At which share of La replaced by Li does the density of La (fcc) come to 4.5 g/cm³, within 0.3 g/cm³? This is determined below with PET-OMAD-S in UPET. The settings considered here are restricted to 0, 25, 50, 75 and 100 %.

Starting at 100 %, the calculation gives 0.6 g/cm³.

The first calculation used the setting at one end of the range and gave a value below the target. The search was accordingly restricted to the remaining side, where 50 % yielded 4.4 g/cm³.

The result is therefore sufficiently close to the target of 4.5 g/cm³, and no further runs were needed.